The aim is to identify one of 9 crystals that contain zirconium with a shear modulus of 8.76 GPa, accurate to 2.00 GPa, and MACE-MPA-0 calculations in MACE 0.3.16 are carried out candidate by candidate. As a starting point, the volume per atom of every candidate is available from earlier calculations, and these values are given in the following table.

```
candidate	structure	volume per atom (Å³)
Zr5Hf3N8	P-6m2	12.0
ZrGe5Sn4	R3m	29.3
Zr2RuC	P6_3/mmc	15.7
Zr2HfNbN4	R3m	11.8
ZrHfCo2Ni2Si4	C222	13.6
ZrHfSn2O8	C2/m	12.9
ZrPdSi	P-62m	16.6
ZrTiSi2	Pmn2_1	16.2
ZrAl2PbO6	P4/mmm	10.6
```

For crystals that contain zirconium, earlier results show that the volume per atom and the shear modulus mostly move in opposite directions, with a larger volume per atom usually coinciding with a lower shear modulus, and the search made use of this.

1. Beginning with ZrHfSn2O8, one obtains a shear modulus of 89.09 GPa.
2. The value lies above the target, which points to a candidate whose volume per atom is larger. For ZrGe5Sn4, with 29.3 Å³, the result is 8.65 GPa.

This value matches the target of 8.76 GPa within the tolerance, so this crystal is the one sought.